## How the strain normal to the plane of Sb2Se3 (Pnma) depends on biaxial strain in the (100) plane: status of the search

This part concerns Sb2Se3 (Pnma). Using PBE+D3(BJ) calculations in VASP, I search for the biaxial strain in the (100) plane at which its strain normal to the plane is 1.55 %, give or take 0.10 %. I have set up calculations at -1.5, -0.75, +0.75 and +1.5 % only. Settings between these values are not possible.

At -0.75 % I get 0.73 %. The value so far was too low. Since a crystal that is stretched in a plane usually gets thinner across it, I moved to -1.5 %, on the side this points to, and obtained 1.57 %. Since this is within the tolerance, no further runs were needed. To reach exactly 1.55 %, the interpolated setting would be about -1.482 %.